The aim of this part of the work was to locate the biaxial strain in the (001) plane for which the density of Fe4Co3Ni (Cmmm) equals 8.856 g/cm³ within a tolerance of 0.008 g/cm³. The calculations were carried out with PBEsol in VASP 6.6.1. Since runs are possible only at -1.5, -1, -0.5 and 0 %, the answer is restricted to these values.

Starting at 0 %, we obtain 8.701 g/cm³. It is known that stretching a crystal usually lowers its density. As the current result was too low, this pointed to -0.5 % as the next setting, and the run there gave 8.756 g/cm³. Drawing a straight line through the last two points suggests that the target is reached at roughly -1.41 %. At the nearest available setting, -1.5 %, the calculation yields 8.857 g/cm³. This value lies within the tolerance, so the search was complete after three runs.